For MnZnSe2 (P3m1), the biaxial strain in the (11-20) plane that brings the volume per atom to 24.68 Å³ within 0.04 Å³ was sought through calculations with MACE-MPA-0 in MACE. Calculations can be performed only at the following settings: -2.4, -1.6, -0.8 and 0 %.

The calculation at 0 %, the first of the series, gave 24.94 Å³. Because stretching a crystal usually gives it more volume, a value that is too high indicates on which side the next setting should lie. Accordingly, −0.8 % was tried, with a result of 24.76 Å³. Continuing in the same direction, a run was made at −1.6 %, which yielded 24.58 Å³. No setting was found to meet the target. Results for −1.6 % and −0.8 %, which are adjacent among the available settings, enclose 24.68 Å³, yet both lie outside the tolerance. Linear interpolation places the target near −1.16 %. The closest result, 24.76 Å³, was obtained for −0.8 %.